We want the biaxial strain in the (110) plane at which Hf3NbO8 (P-4m2) has a strain normal to the plane of -0.8 %, give or take 0.1 %. The runs below use r2SCAN in VASP 6.6.1. The choice is limited to -1.6, -0.8, +0.8 and +1.6 %, so any answer has to be one of those.

Starting at -0.8 %, the run gives 0.4 %. At this point the result is too high. The physics helps here: a crystal that is stretched in a plane usually gets thinner across it. So +0.8 % is the sensible next step, and it returns -0.4 %.

From the last two results, a straight line hits the target at roughly +1.60 %. The nearest setting, +1.6 %, gives -0.8 %. That is within the tolerance, so the search stops here.

All of the runs discussed so far, in the sequence they were performed:

| strain (%) | normal strain (%) |
|---|---|
| -0.8 | 0.4 |
| 0.8 | -0.4 |
| 1.6 | -0.8 |